We want an in-plane stress of -0.473 GPa for SnSb2Te2Se2 (R-3m), within 0.100 GPa. The setting to change is the biaxial strain in the (0001) plane. All runs are r2SCAN calculations in VASP. The choice is limited to -1.6, -0.8, +0.8 and +1.6 %. A run at a setting in between is not possible.

The first setting is -1.6 %. It gives -0.981 GPa.

With the value too low, and knowing that more stretching needs more tensile stress, we choose -0.8 %. This run gives -0.525 GPa. This is close enough to -0.473 GPa. The search ends after two runs.